The question here is which pressure gives Mn6NiIrN2 (P4/mmm) a mean nearest-neighbour distance of 1.9551 Å, within 0.0009 Å. We calculate the mean nearest-neighbour distance with LDA, using the unnamed code. The calculations are possible at 0, 2.5, 5 and 10 GPa and at no other setting.

We begin with a run at 0 GPa, which gives 1.9723 Å. So far the result is too high. We know that pressure usually brings the atoms closer together. This points to 2.5 GPa, which yields 1.9677 Å.

From a linear estimate based on the last two runs, we expect the target near 9.3 GPa. We run at 10 GPa, the closest available setting, and obtain 1.9546 Å. This meets the target of 1.9551 Å within the tolerance, and the search finishes after three runs.